### Search for the strain along [001] under uniaxial stress at which LiZr2Hf (Pmm2) reaches a set uniaxial stress

I want to find the strain along [001] under uniaxial stress at which LiZr2Hf (Pmm2) has a uniaxial stress of −0.359 GPa, within 0.080 GPa. For this, I run MACE-MPA-0 calculations in MACE 0.3.16. My calculations are restricted to the settings -1.5, -0.75, +0.75 and +1.5 %, so I cannot evaluate any value in between.

The first run, at +0.75 %, gives 0.407 GPa.

The last run left the value too high. Given that more stretching needs more tensile stress, the next setting should be −1.5 %. With it I get −0.639 GPa.

Drawing a straight line through the last two runs puts the target at roughly −0.90 %. I take −0.75 %, the nearest available, and get −0.340 GPa.

The result lies within the tolerance. I end the search after three runs.

All runs described so far are summarized below in the order in which I carried them out.

```json
[
  {"strain (%)": 0.75, "uniaxial stress (GPa)": 0.407},
  {"strain (%)": -1.5, "uniaxial stress (GPa)": -0.639},
  {"strain (%)": -0.75, "uniaxial stress (GPa)": -0.340}
]
```